Finding the pressure that gives Si4SnC5 (I-4) a chosen lattice parameter a

The question here is at which pressure the lattice parameter a of Si4SnC5 (I-4) reaches 6.9551 Å, to within 0.0060 Å. We answer it with PBEsol calculations in VASP. The runs are restricted to 0, 3, 6 and 12 GPa. No other settings can be used.

The first run, at 0 GPa, gives 7.0814 Å. So far the result is too high, and we know that pressure usually shortens the lattice parameters. That points to 3 GPa as the next setting. It gives 7.0473 Å. A linear estimate from the last two runs gives about 11.1 GPa. The nearest setting we can use is 12 GPa, and it yields 6.9558 Å. The result lies within the tolerance, which ends the search after three runs.

All of the runs above are collected in the following table, in the order in which they were made.

```
pressure (GPa),a (Å)
0,7.0814
3,7.0473
12,6.9558
```